**A target minimum direct gap among crystals of two elements**

Among 9 crystals of two elements, we look for one with a minimum direct gap of 0.980 eV ± 0.100 eV. Candidates are calculated one by one with r2SCAN in VASP. The crystal structures were relaxed beforehand with PBEsol. Already known for every candidate is its mean atomic mass:

```
candidate          mean atomic mass (u)
TeO2 (P2_12_12_1)                    53
SiGe (P-3m1)                         50
CO2 (P3_121)                         15
GaAs (wurtzite)                      72
Mg3Bi2 (P-3m1)                       98
SiGe7 (P3m1)                         67
Nb2O5 (I4/mmm)                       38
TeO2 (P4_12_12)                      53
FeP2 (Pnnm)                          39
```

For crystals of two elements, a higher mean atomic mass has mostly gone with a smaller minimum direct gap in earlier results, and the choice follows this.

For TeO2 (P2_12_12_1), the first candidate, the minimum direct gap is 3.437 eV. Too high, so next a crystal with a higher mean atomic mass: GaAs, at 72 u. It gives 0.969 eV. With this result the target 0.980 eV is met, and this crystal is the answer.